The mean nearest-neighbour distance of Ni4B3 (Pnma) and the biaxial strain in the (010) plane that delivers it

The question is simple: for which biaxial strain in the (010) plane does the mean nearest-neighbour distance of Ni4B3 (Pnma) come to 1.9782 Å, within a margin of 0.0006 Å? Calculations with PET-OMAD-S in UPET 0.3.1 supply the answer. Any answer has to come from a short list, since runs are available at -1.6, -0.8, 0, +0.8 and +1.6 % and nowhere in between.

At 0 %, the starting point, the result is 1.9869 Å.

Because stretching a crystal usually moves its atoms apart, a value that is too high points towards -1.6 %. Running that setting yields 1.9783 Å. That lies within the tolerance, and no further runs are needed.